In this exercise, we look for the strain along [110] under uniaxial stress at which Mo (bcc) has a density of 10.385 g/cm³, to within 0.004 g/cm³. The calculations use PBEsol in VASP 6.6.1. The settings you can choose from are -1, -0.5, 0, +0.5 and +1 %, and nothing in between can be run.

Starting at +1 %, we obtain 10.345 g/cm³.

So far the value is too low. Since stretching a crystal usually lowers its density, the next run uses 0 %, which gives 10.387 g/cm³.

With 10.387 g/cm³ at 0 %, the target of 10.385 g/cm³ is met after two runs.

By interpolation, the setting for exactly 10.385 g/cm³ is about +0.048 %.